## Finding the strain along [110] under uniaxial stress that gives FeNi3 (I4/mmm) a target volume per atom

We determine the strain along [110] under uniaxial stress at which the volume per atom of FeNi3 (I4/mmm) reaches 11.135 Å³ within 0.006 Å³, using PBE calculations in VASP 6.6.1. Within this study, simulations are restricted to -0.75, 0, +0.75 and +1.5 %.

At 0 %, the initial calculation yields 11.094 Å³. Physical reasoning sets the next step: stretching a crystal usually gives it more volume. As the value is too low, the search continues at +0.75 % and obtains 11.131 Å³. Since this matches the target of 11.135 Å³ within the tolerance, no further runs are needed.